### The mean nearest-neighbour distance of ScTaP2 (P-3m1) as a function of biaxial strain in the (0001) plane

The aim is to find the biaxial strain in the (0001) plane that brings the mean nearest-neighbour distance of ScTaP2 (P-3m1) to 2.5911 Å within 0.0020 Å, using PET-MAD-S 1.6 calculations performed in UPET. The available runs are restricted to the settings 0, +1, +2 and +3 %.

The initial run is made at 0 % and gives 2.5586 Å. The last value was too low. Because stretching a crystal usually moves its atoms apart, the search continued at +2 %, where the value is 2.5806 Å. A straight line through the last two runs reaches the target at about +3.0 %. The nearest available setting is +3 %, which gives 2.5924 Å. With this result the target of 2.5911 Å is met within the tolerance, and the search ends.